The question is which of 8 crystals of four elements reaches a minimum direct gap of 5.57 eV, within 0.20 eV. Each candidate is calculated in turn, with HSE06+D3(BJ)-ATM in the unnamed plane-wave code. These calculations start from structures relaxed with another method, r2SCAN.

The candidates, with their known mean atomic mass:

```
candidate   structure  mean atomic mass (u)
Bi4AsIO4         C2/m                   110
KTi2BiO6        Fm-3m                    44
Bi4PIO4          C2/m                   106
BaSrHf2O6        Imm2                    68
Ba3ZrTi2O9       Amm2                    50
NaMgBO3          C2/c                    18
NaMgGaO3         C2/c                    28
NaMgAlO3         C2/c                    20
```

Earlier data on crystals of four elements: mean atomic mass and minimum direct gap mostly move in opposite directions. So a higher mean atomic mass points to a smaller minimum direct gap. This guides the selection. First candidate: NaMgAlO3. Its minimum direct gap comes out at 4.29 eV. Too low. So the next candidate has a lower mean atomic mass. This is NaMgBO3, at 18 u. Result: 5.66 eV. It matches 5.57 eV within the tolerance. The search ends with this crystal.